## Searching crystals that contain titanium for a target Fermi velocity

Target: Fermi velocity of 4.64 ×10⁵ m/s ± 0.20 ×10⁵ m/s among 12 crystals that contain titanium. Candidates are calculated one by one with AM05 in VASP. The candidates and their volumes per atom, as found in earlier calculations, are as follows.

```
candidate  structure  volume per atom (Å³)
TiAlNiRu        P4mm                 13.11
TiTaW2          P4mm                 16.02
TiN        rock salt                  9.30
ZrTiN2        P4/mmm                 10.67
TiAl3         I4/mmm                 15.55
TiAlWMo        F-43m                 15.24
HfTi3           Pmmm                 17.92
TiP        rock salt                 14.91
TiN         P6_3/mmc                 10.92
TiTa          P4/mmm                 17.25
Ti3Ag         I4/mmm                 16.40
TiMo3           Cmmm                 15.31
```

The choice of candidates follows a trend seen earlier for crystals that contain titanium. Those with a larger volume per atom mostly have a lower Fermi velocity.

Starting with TiP: 5.28 ×10⁵ m/s. To bring the value down, TiTaW2 is chosen for its larger volume per atom (16.02 Å³). Result: 4.40 ×10⁵ m/s. From the last two results on a straight line, the target lies at about 15.72 Å³ in volume per atom. The run on TiAl3 (15.55 Å³) gives 4.63 ×10⁵ m/s. This crystal matches the target within the tolerance, which ends the search after three runs.